Search among 12 crystals that contain sulfur for a formation energy of −1.328 eV/atom, within 0.030 eV/atom. Each formation energy is calculated separately, with PBEsol in VASP. The mean atomic mass of each candidate is already known:

| candidate | structure | mean atomic mass (u) |
|---|---|---|
| Pb4Te2SeS | P4/mmm | 149.38 |
| MgZn7S8 | Pm | 46.15 |
| SiSnS3 | R3c | 48.59 |
| LiInS2 | P3m1 | 46.47 |
| Mg3HgTe3S | Pmm2 | 86.05 |
| Pd3PtTe2Se2S4 | P1 | 87.98 |
| HgSO4 | F-43m | 49.44 |
| Mg3SeS2 | Imm2 | 36.00 |
| Cd3HgTe3S | Pmm2 | 119.08 |
| Al2SeS2 | Imm2 | 39.41 |
| ReW2S6O3 | Cmmm | 66.19 |
| ZnCd2HgSe2S2 | Aem2 | 89.11 |

In crystals that contain sulfur, the formation energy is mostly higher where the mean atomic mass is higher. Earlier results show this, and we use it to choose.

For Cd3HgTe3S, the first candidate, the calculation gives −0.334 eV/atom. The last result is too high. So a crystal with a lower mean atomic mass is next: Mg3SeS2, with 36.00 u. It gives −1.343 eV/atom. This is the crystal that was sought.